**Searching crystals that contain oxygen for a wanted band gap**

Among 14 crystals that contain oxygen, we want one whose band gap is 2.27 eV, within 0.10 eV. The band gap comes from PBEsol calculations in VASP 6.6.1, one crystal at a time.

We already know the formation energy of every candidate from earlier calculations:

```
candidate             formation energy (eV/atom)
TiAlGa2O6 (R3)                           -2.4361
HfTi2Pb3O9 (Cmm2)                        -2.4967
Ta2PdO6 (P-42_1m)                        -2.2317
TaNbAl2O8 (Pnc2)                         -2.9817
ZrHfSn2O6 (Fm-3m)                        -2.4713
BaSnP2O8 (P-3m1)                         -2.4314
BaCaRu2O6 (Pm)                           -1.8247
Na5In3O4 (I4/mmm)                        -0.9402
LaYAl2O6 (I-42m)                         -3.4316
Sr4ZrHf2TiO12 (P4/m)                     -3.4162
Si2SnCO8 (Pm)                            -1.6591
ScAl2GaO6 (Pm)                           -2.8758
LaScTaNbO8 (P1)                          -3.1928
ZrTi2NbO8 (I-4m2)                        -2.9730
```

This rule holds for crystals that contain oxygen in earlier results: if the formation energy is higher, the band gap is mostly smaller. It guides the search.

The first candidate is ScAl2GaO6. The calculation gives 3.41 eV. The result is too high, so we go to a higher formation energy. The next candidate is Ta2PdO6 (formation energy -2.2317 eV/atom). We get 0.00 eV. A straight line through the last two results reaches the target at a formation energy of about -2.6605 eV/atom. The nearest remaining candidate is HfTi2Pb3O9, with -2.4967 eV/atom. We get 2.06 eV. After three runs, no crystal was found. The results point to a formation energy from -2.8758 eV/atom to -2.4967 eV/atom. None of the remaining candidates falls in this window. HfTi2Pb3O9 came closest, at 2.06 eV.